We want to find the pressure that brings the volume per atom of InSe (R3m) to 26.6 Å³, give or take 0.2 Å³, using r2SCAN+D3(BJ) in VASP 6.6.1. Runs can be done at 0, 2, 4 and 6 GPa, but not at any setting in between or beyond.

A first calculation at 0 GPa yields 29.6 Å³. The value we have is too high, and we know that pressure lowers the volume per atom. That points us to 4 GPa. This run gives 26.6 Å³. The run at 4 GPa gives 26.6 Å³, which meets the target, so we stop after two runs.